# Search for the biaxial strain in the (0001) plane that gives SiSn (R3m) the wanted volume per atom

Here the question is at what biaxial strain in the (0001) plane the volume per atom of SiSn (R3m) comes to 28.063 Å³ within 0.040 Å³, and it is answered by PBE calculations run in CP2K. Only the settings -1.5, -1, -0.5 and 0 % were accessible in the calculations.

The first run, at 0 %, gives 28.177 Å³.

Given that stretching a crystal usually gives it more volume, and that the value so far is too high, the next setting is −1 %. It gives 27.755 Å³.

The linear estimate based on the last two runs is about −0.27 %. Running at the nearest available setting, −0.5 %, yields 27.964 Å³.

No available setting meets the target. Between the neighbouring settings −0.5 % and 0 % the results bracket 28.063 Å³, but both lie outside the tolerance. Linear interpolation gives about −0.27 % for the target, and the closest result is that of −0.5 %, at 27.964 Å³.